For Zn2CdHgS4 (Cm), which pressure brings the density to 5.5 g/cm³, give or take 0.1 g/cm³? We find out by running MACE-MPA-0 in MACE 0.3.16. In this set of calculations, runs are possible at 0, 1.5, 3 and 6 GPa and nowhere in between.

A first run at 0 GPa comes out at 5.1 g/cm³. The current value is too low. From physics, pressure raises the density, so the search moves on to 3 GPa. The result is 5.3 g/cm³. Going by a straight line through the two latest runs, the target sits at about 6.0 GPa. We run at 6 GPa and obtain 5.5 g/cm³. This is within the tolerance, and no further runs are needed.